**Matching a required band gap within crystals that contain magnesium**

The search covers 15 crystals that contain magnesium and seeks a band gap of 2.818 eV, within 0.200 eV. The band gap of each candidate is calculated separately with HSE06 in the unnamed plane-wave code. The structures were taken from an earlier relaxation with PBE. Each candidate's mean atomic mass is known in advance and appears in the following table.

```
candidate    structure  mean atomic mass (u)
Mg3ZnO4          Pm-3m                 25.29
Mg2Cd4Se5S        P3m1                 77.10
MgZnCd2O4         P3m1                 47.31
Mg4SiGeO8          I-4                 23.28
Mg2ZnGeO4         Amm2                 31.33
Mg4SiSn3P8        P3m1                 45.58
MgCoO2              Cm                 28.81
Mg3Zn2O5          Immm                 28.37
MgSnO3             R-3                 38.20
Ca2MgTeO6        Fm-3m                 32.81
Mg2ZnCuO4         Amm2                 30.19
MgO             P6_3mc                 20.15
MgZnO2           P-4m2                 30.42
MgZnCdHgSe4       Aem2                 89.82
Ca2MgGe2Pb       P-4m2                 76.15
```

Among crystals that contain magnesium, a higher mean atomic mass mostly goes with a smaller value of band gap, according to earlier results. The search makes use of this.

The calculation for Mg2ZnGeO4, taken first, yields 2.200 eV. To raise the value, the next candidate is Mg4SiGeO8, with a lower mean atomic mass of 23.28 u. Its result is 5.334 eV. A straight line through the previous two results reaches the target at a mean atomic mass of about 29.74 u. Calculating Mg2ZnCuO4, the closest remaining candidate at 30.19 u, gives 0.000 eV. A linear estimate from the last two results puts the target near a mean atomic mass of 26.54 u. The nearest remaining candidate is Mg3ZnO4 (25.29 u), which yields 3.972 eV. The last two results, joined by a straight line, point to a mean atomic mass of about 26.71 u. Mg3Zn2O5, with 28.37 u, is the closest remaining candidate and gives 4.249 eV. The value for Mg3Zn2O5 departs from the expected trend and moves away from the target. This shows that the mean atomic mass is not the sole influence. The search continues. Because the result is too high, MgCoO2 is calculated next. Its mean atomic mass of 28.81 u is higher, and it yields 2.714 eV. This crystal matches the target 2.818 eV, so the search stops here after six runs.